The task is to find, among 11 crystals that contain oxygen, one whose effective electron mass equals 0.923 mₑ to within 0.020 mₑ. Candidates are calculated one after another with LDA, using FLEUR. The crystal structures used here had previously been relaxed with r2SCAN.

Previous calculations have established the minimum direct gap of all the candidates, which are summarised in the table below.

```json
[
  {"candidate": "Mg4ZnHgO6", "structure": "P-3m1", "minimum direct gap (eV)": 1.19},
  {"candidate": "SrTiO3", "structure": "cubic perovskite", "minimum direct gap (eV)": 2.13},
  {"candidate": "PbSb2O6", "structure": "P-31m", "minimum direct gap (eV)": 2.43},
  {"candidate": "Sr2ScNbO6", "structure": "Fm-3m", "minimum direct gap (eV)": 2.71},
  {"candidate": "ZrHf3O8", "structure": "Pm-3m", "minimum direct gap (eV)": 3.26},
  {"candidate": "HfGeO4", "structure": "P-4m2", "minimum direct gap (eV)": 1.18},
  {"candidate": "GeSnO4", "structure": "Cmmm", "minimum direct gap (eV)": 0.97},
  {"candidate": "NbVAg2O6", "structure": "Fm-3m", "minimum direct gap (eV)": 0.33},
  {"candidate": "ZrHf3O8", "structure": "P-4m2", "minimum direct gap (eV)": 4.30},
  {"candidate": "HfGeO4", "structure": "Cmmm", "minimum direct gap (eV)": 1.54},
  {"candidate": "AlInCu2O4", "structure": "P2/m", "minimum direct gap (eV)": 1.18}
]
```

In crystals that contain oxygen, as earlier calculations show, a larger minimum direct gap mostly coincides with a larger effective electron mass. The search takes this tendency as its guide. For PbSb2O6, the first crystal examined, the result is 0.403 mₑ. The result falls short of the target, and the search turns to a larger minimum direct gap. The choice is ZrHf3O8 (P-4m2), at 4.30 eV, which yields 0.932 mₑ. ZrHf3O8 (P-4m2), with 0.932 mₑ, is the crystal sought, found after two runs.